# Dependence of the volume per atom of Bi2SeO2 (I4/mmm) on biaxial strain in the (110) plane

At which biaxial strain in the (110) plane does the volume per atom of Bi2SeO2 (I4/mmm) come to 18.70 Å³, within 0.03 Å³? The question is addressed by calculations with PBEsol, carried out in Quantum ESPRESSO. Calculations are available only at -0.8, 0, +0.8 and +1.6 %, so the question can be answered only for these settings.

The first run, at 0 %, gives 18.27 Å³. As the result is too low and stretching a crystal usually gives it more volume, the search moves to +0.8 %. That run gives 18.48 Å³. According to a linear estimate from the last two runs, the target lies at about +1.64 %. A run at the nearest available setting, +1.6 %, gives 18.69 Å³. The result is close enough to the target value of 18.70 Å³, so the search ends after three runs.